Using Quantum ESPRESSO at the PBEsol level, we search for the share of Sb replaced by P that brings the shear modulus of AlSb (zinc blende) to 35.5 GPa within 0.8 GPa. Within this study, simulations are restricted to 0, 25, 50, 75 and 100 %.

Initially, at 0 %, the value is 29.3 GPa. With the first run at an extreme setting falling short of the target, the search continues only toward the remaining side. At 50 %, the value is 36.0 GPa. The result agrees with the target of 35.5 GPa within the tolerance, and the search is complete. The interpolated setting for exactly 35.5 GPa is about 46.3 %.